Finding the pressure that gives ZrHfN2 (P4/mmm) the wanted density

This part looks for the pressure that gives ZrHfN2 (P4/mmm) a density of 10.922 g/cm³, within 0.020 g/cm³. All runs use PBEsol in VASP. The workflow supports runs at 0, 3, 6 and 9 GPa and at no other settings.

The first run, at 0 GPa, gives 10.689 g/cm³. The value so far is too low. Since pressure raises the density, the next setting to try is 3 GPa, which gave 10.801 g/cm³. Drawing a straight line through the last two results puts the target at about 6.2 GPa. We run at 6 GPa, the closest setting available, and get 10.910 g/cm³. That is within the tolerance, so the search stops here.